At which biaxial strain in the (0001) plane does Mg2CdAsP (P3m1) reach a mean nearest-neighbour distance of 2.694 Å, within 0.002 Å? SevenNet-l3i5 calculations in SevenNet answer this. Only the settings -1.2, 0, +1.2 and +2.4 % are available for runs.

The first run, at 0 %, gives 2.668 Å.

The value is too low. Since stretching a crystal usually moves its atoms apart, the next setting is +2.4 %, which gives 2.693 Å.

The result is close enough to 2.694 Å, so the search is complete after two runs.